## Search among crystals of space group R-3c for a target formation energy

From a set of 11 crystals of space group R-3c, a crystal with a formation energy of -2.573 eV/atom, allowing a deviation of 0.100 eV/atom, is to be found. Each candidate is calculated individually in GPAW at the r2SCAN level.

Below, each candidate is listed with its volume per atom from earlier calculations.

| candidate | volume per atom (Å³) |
|---|---|
| ZnCO3 | 9.32 |
| TiBiO3 | 12.10 |
| MgSiO3 | 10.55 |
| V2O3 | 10.12 |
| CdCS3 | 20.14 |
| NbCu5 | 12.79 |
| YAlO3 | 10.14 |
| AlBiO3 | 10.82 |
| MgGeO3 | 10.94 |
| TaCu5 | 12.76 |
| ZnGeO3 | 11.07 |

Among crystals of space group R-3c, earlier results show that the formation energy is mostly higher where the volume per atom is larger. The candidates are chosen with this in mind.

The first candidate is AlBiO3, for which a formation energy of -2.203 eV/atom is obtained.

This result is above the target, so a crystal with a smaller volume per atom is taken next: V2O3, whose volume per atom is 10.12 Å³. It gives -2.600 eV/atom.

The search ends here, since this crystal reaches the target of -2.573 eV/atom within the tolerance after two runs.